This entry records a search over share of Y replaced by Lu for YN (rock salt). The target is a transverse speed of sound of 3.9 km/s, within 0.1 km/s, and each run is a PBE calculation in VASP. The available runs cover 0, 25, 50 and 100 % and nothing in between.

At 100 % the result is 3.5 km/s. My first run used a setting at one end of the available range, and the value came out too low. That left only the settings on one side. I ran 25 % next, and it gave 4.2 km/s. A straight line through the last two runs reaches the target at about 57 %. The nearest setting available is 50 %, which gives 3.9 km/s. This lies close enough to the target of 3.9 km/s, and I stopped after three runs.

Below is the full set of runs mentioned above, from first to last.

| share replaced (%) | transverse speed of sound (km/s) |
|---|---|
| 100 | 3.5 |
| 25 | 4.2 |
| 50 | 3.9 |